Goal: among 10 crystals of space group F-43m that contain oxygen, find one whose maximum atomic spin moment is 1.79 μB within 0.10 μB. Method: PBE+U calculations in VASP, one candidate after another.

The following table gives the volume per atom of the candidates, taken from earlier calculations.

| candidate | volume per atom (Å³) |
|---|---|
| FeNi4CuO8 | 10.30 |
| AlGaFe4O8 | 10.61 |
| TiNi4GeO8 | 10.45 |
| Mn4ZnFeO8 | 11.39 |
| TiNi4SiO8 | 10.11 |
| MnZnNi4O8 | 10.45 |
| CaMnCo4O8 | 10.52 |
| Mn4ZnCoO8 | 11.25 |
| MnZnFe4O8 | 11.29 |
| MnNi5O8 | 10.34 |

For crystals of space group F-43m that contain oxygen, earlier results give a useful rule: when the volume per atom is larger, the maximum atomic spin moment is mostly larger too. The choice below follows this rule. We start with Mn4ZnCoO8, which gives 4.08 μB. The value exceeds the target, so a crystal with a smaller volume per atom comes next. For FeNi4CuO8, with 10.30 Å³, the result is 4.18 μB. FeNi4CuO8 gives a result further from the target, although the rule of thumb suggested otherwise. Other factors besides the volume per atom play a role. The search continues. To lower the result, we choose a smaller volume per atom. The candidate TiNi4SiO8 (10.11 Å³) gives 1.78 μB. This matches the target of 1.79 μB within the tolerance, so this crystal is the one we are looking for.